**Finding the number of layers at which PtTeSe (P3m1) reaches a target energy above the bulk**

To find the number of layers that brings the energy above the bulk of PtTeSe (P3m1) to 0.82 J/m² (tolerance 0.01 J/m²), we ran a series of PBE+D3(BJ) calculations in VASP. Only the settings 1, 2, 3 and 4 layers are accessible in the present set of runs.

At 3 layers, the initial calculation yields 0.91 J/m². To establish a direction after this too-high value, we calculated at 1 layer, obtaining 0.82 J/m². The result agrees with the target of 0.82 J/m² within the tolerance, so the search stopped here.